Searching crystals of space group P6_3/mmc for a given mean nearest-neighbour distance

There are 11 crystals of space group P6_3/mmc to choose from, and the goal is a mean nearest-neighbour distance of 2.1189 Å within 0.0400 Å. Candidates are calculated in turn with PBE in Quantum ESPRESSO.

The mean atomic mass is already known for every candidate and is listed below.

| candidate | mean atomic mass (u) |
|---|---|
| Li3P | 12.9 |
| ScInO3 | 41.6 |
| CsMgBr3 | 79.4 |
| ScAu3 | 159.0 |
| TiC | 29.9 |
| VCoP2 | 43.0 |
| La | 138.9 |
| TiCuAs | 62.1 |
| MoB2 | 39.2 |
| Mo2N | 68.6 |
| Zn2GaInO5 | 43.9 |

Among crystals of space group P6_3/mmc, a higher mean atomic mass has mostly gone with a larger mean nearest-neighbour distance in earlier results, so the next candidate is chosen accordingly.

The first candidate is TiCuAs, with a mean nearest-neighbour distance of 2.4670 Å.

The last result lies above the target. Going to a lower mean atomic mass, the choice is TiC with 29.9 u, giving 2.0869 Å.

The value is acceptably close to 2.1189 Å, which makes this crystal the answer.